This entry searches for the biaxial strain in the (110) plane at which SiGe (zinc blende) has an in-plane stress of 2.8 GPa, within 0.3 GPa. All runs use PBEsol in VASP. Runs are available only at -1.6, -0.8, +0.8 and +1.6 %.

First run: +0.8 %, giving 1.5 GPa. Current value: too low. It is known that more stretching needs more tensile stress. That points to +1.6 %, which gives 2.9 GPa. This is within the tolerance. The search ends.